## Search among crystals that contain silicon for a given maximum atomic spin moment

Goal: find one of 11 crystals that contain silicon with a maximum atomic spin moment of 1.89 μB, within 0.20 μB. Candidates are calculated one by one with PBE+U in VASP.

For each candidate, the volume per atom is known from earlier calculations. The table shows these values.

```
candidate   structure  volume per atom (Å³)
Ca2Fe2SiO7       P2_1                  13.8
CaFe2SiO6          Cc                  12.0
FeAgSi2O6        C2/c                  11.5
Sr2MnSi2O7    P-42_1m                  14.8
K2MnSi3O9          R3                  14.4
GdRu2SiC         Cmcm                  15.3
LuCoSi2O7        Cmme                  10.4
SrNiSi2O6        C2/c                  11.8
FeAg5Si2O8         C2                  14.3
Gd3Co11Si4     P6/mmm                  13.9
EuSc2PdSi3       Pnma                  19.3
```

The search relies on a rule for crystals that contain silicon. From earlier results, those with a larger volume per atom mostly show a larger maximum atomic spin moment.

The first candidate is CaFe2SiO6. Its maximum atomic spin moment comes out as 4.28 μB. The result is above the target. Next is LuCoSi2O7, whose volume per atom is smaller, at 10.4 Å³. It gives 1.95 μB. This crystal is the match. The search took two runs.